# ZrSnSe2S2 (Cm): strain normal to the plane against biaxial strain in the (100) plane

At what biaxial strain in the (100) plane does the strain normal to the plane of ZrSnSe2S2 (Cm) reach 1.46 %, within 0.20 %? To be settled by r2SCAN+D3(BJ) calculations in VASP. Calculations are limited to the settings -2.4, -1.2, +1.2 and +2.4 %.

The first calculation, at -1.2 %, comes out at 0.85 %.

-2.4 % next, because the value is too low and a crystal that is stretched in a plane usually gets thinner across it. Result: 1.59 %.

Inside the tolerance, so search finished. Total: two runs.

By interpolation between the runs, the setting for exactly 1.46 % is about -2.19 %.